Among 11 crystals of space group I-4m2, one was sought with a band gap of 1.49 eV, within 0.10 eV. The HSE06 calculations, run in VASP, took one candidate at a time. The calculations started from structures that had already been relaxed with PBE. Each candidate's mean atomic mass was already available and is listed below.

```
candidate  mean atomic mass (u)
Al3Sb2N                      56
Zn5Se3S2                     63
In3Sb2P                     103
Al3Ga2As5                    60
Al3Ga2P5                     38
Hg5TeS4                     126
Zn3Te2S                      81
NbAlSi2O8                    25
AlSb2As3                     83
Ga3As2P                      65
Pb5Te2S3                    139
```

Earlier results for crystals of space group I-4m2 showed that those with a higher mean atomic mass mostly had a smaller band gap, and this guided the choice. The calculation for Al3Ga2As5, the first candidate, gave 1.82 eV. With the result too high, the next pick was Ga3As2P, whose mean atomic mass was higher at 65 u. It gave 1.48 eV. Ga3As2P gave 1.48 eV, close enough to 1.49 eV. In all, two runs were needed.